The aim is to find the biaxial strain in the (001) plane at which the volume per atom of LaTiSi2 (Pmn2_1) reaches 20.12 Å³, within 0.02 Å³. Calculations with PBE in VASP are used to answer this. Calculations are available only at the settings -0.5, 0, +0.5 and +1 %.

Starting at 0 %, the calculation produces 19.85 Å³.

It is established that stretching a crystal usually gives it more volume. Since the value so far is too low, the search moved to +1 %, where the calculation gave 20.11 Å³.

The result falls within the tolerance, which ends the search after two runs.